Finding a crystal with a target estimated Vickers hardness among crystals that contain arsenic

Suppose we need a crystal with an estimated Vickers hardness of 4.5 GPa, within 0.1 GPa, and we have 9 crystals that contain arsenic to choose from. The estimated Vickers hardness is calculated with SevenNet-l3i5+D3(BJ) in SevenNet 0.13.0, one candidate at a time. Before we start, it helps to look at what earlier calculations tell us. The following table gives the bulk modulus for each candidate.

```
candidate,bulk modulus (GPa)
GaAs (zinc blende),65.99
Al4SbAs3 (P3m1),64.16
GaIn5As6 (Cm),55.69
InAs (zinc blende),54.79
In4SbAs2P (Amm2),49.48
Al3InSbAs3 (Cm),61.69
Al4GaAs4P (I-4),77.30
Ga3In4As7 (R3m),57.37
BAs (zinc blende),130.17
```

We can let earlier results guide the search. Among crystals that contain arsenic, those with a higher bulk modulus have mostly also shown a higher estimated Vickers hardness. Our first choice is BAs. Its estimated Vickers hardness turns out to be 8.8 GPa. The result is too high. Following our rule, we turn to Al4GaAs4P, which has a lower bulk modulus of 77.30 GPa, and obtain 4.7 GPa. From a linear estimate based on the last two results, the target lies at a bulk modulus of about 74.72 GPa. Among those left, GaAs is nearest (65.99 GPa) and gives 4.2 GPa. At this point the search has come to an end without a match. Judging from the results so far and the rule that guided the search, the crystal we are looking for should have a bulk modulus between 65.99 GPa and 77.30 GPa. However, none of the candidates we have not yet tried falls in that range, so there is nothing left to test. The closest result we obtained was that of Al4GaAs4P, at 4.7 GPa, after three runs in total.